Calculations with VASP at the PBEsol level are applied to 15 crystals that contain selenium, one at a time, to find a crystal whose volume per atom is 20.5 Å³ within 0.8 Å³.

The table below gives the mean atomic mass of each candidate, which is known beforehand.

| candidate | structure | mean atomic mass (u) |
|---|---|---|
| Cd5HgSe6 | P31m | 103.0 |
| NaBiTeSe | P3m1 | 109.6 |
| CuPSe | Pnma | 57.8 |
| FeAuSe2 | Amm2 | 102.7 |
| Sr4GeTe4Se | R3m | 101.2 |
| CrCdSe2 | R3m | 80.6 |
| K5AgSe3 | P-62m | 60.0 |
| Sb2As2Te4SeS | Imm2 | 101.5 |
| V2SeS | C2/m | 53.2 |
| In4CdSb4Se | Cm | 113.8 |
| TaSeN | P4/nmm | 91.3 |
| MgSe2 | Pa-3 | 60.7 |
| Zn3CdHg2Se6 | Cm | 98.6 |
| Sr2SeSO2 | Cc | 53.0 |
| NbCu3SeS3 | R3m | 57.3 |

For crystals that contain selenium, earlier results show that the mean atomic mass and the volume per atom mostly rise together, with a higher mean atomic mass usually coinciding with a larger volume per atom, and the search made use of this.

The first calculation, for V2SeS, returns 14.0 Å³. As the result falls short of the target, the search turns to a crystal with a higher mean atomic mass, namely CrCdSe2 (80.6 u), and obtains 25.6 Å³. As the result exceeds the target, the search turns to a crystal with a lower mean atomic mass, namely MgSe2 (60.7 u), and obtains 22.1 Å³. Too high a result leads next to NbCu3SeS3, whose mean atomic mass of 57.3 u is lower, and the calculation gives 20.4 Å³. As this result meets the target within the tolerance, this crystal is the one being looked for, and the search was complete after four runs.